### Screening crystals that contain zinc by minimum direct gap

Target: a minimum direct gap of 2.9 eV, within 0.1 eV. Candidates: 17 crystals that contain zinc. Each is calculated in turn with LDA in CP2K 2026.2. Before these calculations, each structure was relaxed with r2SCAN.

Each candidate's mean atomic mass, known beforehand, is given below.

| candidate | structure | mean atomic mass (u) |
|---|---|---|
| MgZnAl4O8 | F-43m | 23.26 |
| MgZnO2 | P4mm | 30.42 |
| CaMg2ZnCd2S6 | Cm | 47.60 |
| MgZnO2 | P3m1 | 30.42 |
| Zn2GaIn3O8 | R-3m | 48.07 |
| MgZnO2 | P-3m1 | 30.42 |
| MgZnSn2O6 | R3 | 42.31 |
| Mg3Zn3Cd2O8 | Cm | 38.87 |
| Na2Zn2O3 | P4_32_12 | 32.11 |
| MgZn2Se3 | P3m1 | 65.33 |
| Zn2AlInO5 | P6_3/mmc | 39.17 |
| Zn6TeS5 | C2 | 56.68 |
| Zn2Cd2HgS5 | R3m | 71.65 |
| MgZn3CdSe5 | Imm2 | 72.77 |
| Mg3Zn3TeS5 | P3m1 | 46.41 |
| Zn2CdSe3 | P3m1 | 80.01 |
| Zn3PbTe2Se2 | Pm | 102.06 |

The choice is guided by earlier results for crystals that contain zinc: where the mean atomic mass is higher, the minimum direct gap is mostly smaller.

Starting with Mg3Zn3Cd2O8 gives 0.5 eV. Below the target. MgZnAl4O8 has a lower mean atomic mass, 23.26 u, and gives 4.5 eV. Since the value is too high, Na2Zn2O3 is tried next for its higher mean atomic mass of 32.11 u. It gives 1.2 eV. Since the value is too low, MgZnO2 (P4mm) is tried next for its lower mean atomic mass of 30.42 u. It gives 2.9 eV. The result lies within the tolerance, so this is the crystal being sought.